To find the strain along [010] under uniaxial stress that brings the minimum direct gap of Mo4SeS7 (Cm) to 1.43 eV (tolerance 0.01 eV), we ran a series of r2SCAN+D3(BJ) calculations in GPAW 26.7.0. Only the settings 0, +0.5, +1 and +1.5 % are accessible in the present set of runs.

The first run, at 0 %, gives 1.52 eV. +0.5 % was tried next, because the first run, made at the end of the range of settings, gave a value that was too high and left candidates on one side only. It gave 1.50 eV.

Continuing beyond the previous setting to +1 % gives 1.47 eV. The linear estimate from the last two runs is about +1.67 %. Choosing the nearest setting, +1.5 %, gives 1.44 eV. No further settings were tried, as this value falls within the tolerance. The search thus required four runs.